## Finding a crystal with a wanted electron affinity among films with (10-10) faces

The aim is to find, among 10 films with (10-10) faces, a crystal whose electron affinity is 4.5 eV within 0.1 eV. Each candidate is calculated in turn with HSE06@PBE in GPAW. The calculations start from structures already relaxed with PBE. From earlier calculations, the band gap of every candidate is already known.

| candidate | crystal structure | film | band gap (eV) |
|---|---|---|---|
| SiGe3(10-10) | P6_3mc | 3.5 Å, H-capped | 2.4 |
| Pb3Te2Se(10-10) | P-3m1 | 7.9 Å | 1.1 |
| AlSb(10-10) | wurtzite | 11.4 Å | 1.6 |
| AlGa2In3N6(10-10) | P31m | 15.2 Å | 1.6 |
| MgTe(10-10) | – | 12 Å, Te at the surface | 3.2 |
| Al5GaN6(10-10) | P31m | 14.1 Å | 4.2 |
| Zn3CdO4(10-10) | – | 11 Å, Cd at the surface | 2.0 |
| Li3Al2GaO6(10-10) | P31m | 4.6 Å | 3.9 |
| AlGa5N6(10-10) | P31m | 9.6 Å | 3.2 |
| Li4ICl3(10-10) | – | 14 Å, I at the surface | 4.3 |

Within films with (10-10) faces, band gap and electron affinity mostly move in opposite directions in earlier results, with a larger band gap giving a smaller electron affinity. This guides which candidate comes next. Calculated first, Al5GaN6(10-10) gives an electron affinity of 2.6 eV. That lies below the target. Choosing a smaller band gap leads to AlGa2In3N6(10-10), at 1.6 eV, which gives 4.4 eV. This crystal is the one that was looked for, so the search ends here.